Using r2SCAN in the unnamed code, we look for the thickness of a hydrogen-capped film with (010) faces at which Ge2SnC3 (Imm2) has an ionisation energy of 4.402 eV, give or take 0.010 eV. The workflow supports runs at 5, 10, 15 and 20 Å and at no other settings.

To begin with, we calculate at 5 Å and get 4.549 eV. A first run at the outermost setting gave a value that was too high. The only way to go from there is toward the other end, so we tried 15 Å next and got 4.359 eV. With the target between the values at 5 Å and 15 Å, a run at 10 Å, which sits between them, is the obvious next step. It gives 4.406 eV. With that, the result is within the tolerance and the search is done.

Here is a summary of all the runs above, listed in the order we ran them.

```
thickness (Å)  ionisation energy (eV)
5                               4.549
15                              4.359
10                              4.406
```